The 14 candidates are crystals of space group P4mm, and the aim is a shear modulus of 40.76 GPa within 4.00 GPa. Calculations use PET-MAD-S 1.6 in UPET, one candidate per run. The candidates and their mean nearest-neighbour distance, taken from earlier calculations:

| candidate | mean nearest-neighbour distance (Å) |
|---|---|
| LaB5C | 1.83 |
| CsTi2PC | 2.41 |
| Ca2Cd6SiGe | 2.79 |
| YHfCu2Si4 | 2.55 |
| Au3PtIr2 | 2.74 |
| Ta2Si3Ge | 2.67 |
| Rb2Mg2SbP | 3.04 |
| TiNbPtRu | 2.67 |
| K2Ag2TeSe | 3.04 |
| BaPd2SbP | 2.70 |
| La2AsClF2 | 2.70 |
| Th2BrN2Cl | 2.65 |
| Zr2Nb2CN | 2.20 |
| LaYPt4Si4 | 2.59 |

Among crystals of space group P4mm, a larger mean nearest-neighbour distance has mostly gone with a lower shear modulus in earlier results. The choice is guided by this.

For Rb2Mg2SbP, taken first, the shear modulus is 18.11 GPa. To bring the result up, Ca2Cd6SiGe is calculated next, with a smaller mean nearest-neighbour distance of 2.79 Å. It gives 16.84 GPa. Against the rule of thumb, Ca2Cd6SiGe moved the result away from the target. Clearly the mean nearest-neighbour distance is not the only factor, and the search goes on. To bring the result up, LaYPt4Si4 is calculated next, with a smaller mean nearest-neighbour distance of 2.59 Å. It gives 40.89 GPa. The crystal sought has been found.